# Target effective electron mass in crystals with the cubic perovskite structure

Which of 8 crystals with the cubic perovskite structure has an effective electron mass within 0.010 mₑ of 0.103 mₑ? Candidates are calculated one by one with TASK in GPAW. The crystal structures were relaxed with r2SCAN before these calculations. Earlier calculations provide the minimum direct gap of all candidates. They are collected in the table below.

| candidate | minimum direct gap (eV) |
|---|---|
| SrZrO3 | 4.88 |
| CsGeCl3 | 1.36 |
| CsSnBr3 | 1.30 |
| SrSnO3 | 3.84 |
| CsPbBr3 | 2.96 |
| CsCaBr3 | 6.77 |
| CsGeI3 | 0.71 |
| SrHfO3 | 5.44 |

Among crystals with the cubic perovskite structure, a larger minimum direct gap has mostly gone with a larger effective electron mass in earlier results. The choice of candidates follows this trend.

1. The first calculation, for SrZrO3, yields an effective electron mass of 0.540 mₑ.
2. Above target. Next is CsGeI3, chosen for its smaller minimum direct gap (0.71 eV), with the result 0.099 mₑ.

This crystal meets the target, which ends the search.